From 15 crystals of space group R3m, a crystal with a longitudinal speed of sound of 3.75 km/s, within 0.20 km/s, was sought. Each candidate was calculated individually with PBEsol in the unnamed plane-wave code.

Previously calculated values of the mean nearest-neighbour distance for the candidates are summarised below.

| candidate | mean nearest-neighbour distance (Å) |
|---|---|
| NbVBC | 2.1410 |
| TiAlCN | 2.0692 |
| Mg2Be2TeSe3 | 2.3735 |
| TiNbMoC2 | 2.1167 |
| Cd5Se4S | 2.5982 |
| CdPbTeSe | 2.9453 |
| Ga5AsP4 | 2.3616 |
| HfAlCN | 2.1698 |
| BaTiO3 | 2.0560 |
| ZrAlCN | 2.1817 |
| AlB3As2P2 | 2.0650 |
| WSiC2 | 1.9260 |
| TaVMoC2 | 2.0989 |
| Mg2Zn2TeSe3 | 2.5177 |
| Al4CdAs4Te | 2.4954 |

For crystals of space group R3m, previous results indicated that a larger mean nearest-neighbour distance was mostly accompanied by a lower longitudinal speed of sound. This trend was used to choose the next candidate.

Starting with Ga5AsP4, we obtained 5.82 km/s. The result was too high, so a crystal with a larger mean nearest-neighbour distance was chosen next: Mg2Zn2TeSe3, with a mean nearest-neighbour distance of 2.5177 Å. It gave 4.14 km/s. A linear estimate from the two most recent results put the target near a mean nearest-neighbour distance of 2.5539 Å. The closest remaining candidate was Cd5Se4S, with 2.5982 Å, which yielded 3.68 km/s. With this result, the crystal that was looked for had been found.